Among 11 crystals that contain calcium, we seek a maximum zone-centre phonon frequency without LO shift of 191 cm⁻¹, allowing a deviation of 20 cm⁻¹. Calculations with PET-OMat-S in UPET proceed one candidate at a time.

The starting point is the volume per atom of each candidate, which earlier calculations supply as follows.

```
candidate   structure  volume per atom (Å³)
SrCaHfBiO6      F-43m                  15.3
CaTiGa4        P6/mmm                  18.9
CaTe        NiAs type                  33.2
CaLiGa          P-6m2                  23.5
Ca2ZnBi2         Ibam                  30.7
CaZnNiP2        I-4m2                  15.9
CaMnCo10       P6/mmm                  13.2
CaMn3Te4        P-3m1                  25.8
Ca3SeS2         P-6m2                  24.6
Ca2NbFeO6        Pmm2                  13.0
Ca2PBr           R-3m                  27.5
```

The choice of the next candidate follows a trend seen in earlier results for crystals that contain calcium: a larger volume per atom mostly comes with a lower maximum zone-centre phonon frequency without LO shift.

We take CaLiGa first and obtain a maximum zone-centre phonon frequency without LO shift of 323 cm⁻¹. We are above the target and move to Ca2PBr, whose volume per atom of 27.5 Å³ is larger. This gives 256 cm⁻¹. From a linear estimate through the last two points, the target requires a volume per atom near 31.4 Å³. The nearest remaining candidate is Ca2ZnBi2, at 30.7 Å³, which gives 182 cm⁻¹. Here the result agrees with the target of 191 cm⁻¹, which identifies this crystal as the one sought.